We search 11 crystals of space group R3m for one with a c-axis thermal expansion coefficient at 300 K of 2.9 ×10⁻⁶/K, within 0.7 ×10⁻⁶/K. Each candidate is calculated separately with PBEsol in VASP 6.6.1.

The table lists the shear modulus of each candidate from earlier calculations.

| candidate | shear modulus (GPa) |
|---|---|
| MgPbTeSe | 26.3 |
| AlGa3P4 | 51.3 |
| GaBP2 | 80.8 |
| AlBP2 | 71.7 |
| RbBrO3 | 13.3 |
| Al3GaAs3P | 42.0 |
| AlBSb2 | 39.0 |
| AlBPN | 116.4 |
| Zn2TeS | 27.2 |
| Ga3AlAs4 | 42.1 |
| BeHgS2 | 28.8 |

For crystals of space group R3m, those with a higher shear modulus mostly have a smaller c-axis thermal expansion coefficient at 300 K. We use this to choose the next candidate.

The search begins with RbBrO3. The result is 42.9 ×10⁻⁶/K. Too high. Next is AlBPN, whose shear modulus is higher, at 116.4 GPa. The result is 2.7 ×10⁻⁶/K. This crystal fits, and the search is done after two runs.